Here is how I found the pressure at which SiGeO4 (Fmmm) has a lattice parameter b of 12.42 Å, to within 0.03 Å. All runs were done with PBE in GPAW 26.7.0. Runs are possible only at 0, 3, 6 and 12 GPa, so that is the set of settings to choose from.

At 6 GPa, the first calculation came out at 12.71 Å. Since the value was too high and pressure usually shortens the lattice parameters, the sensible next step was 12 GPa. It gave 12.43 Å. Since this lies within the tolerance, the search was complete after two runs.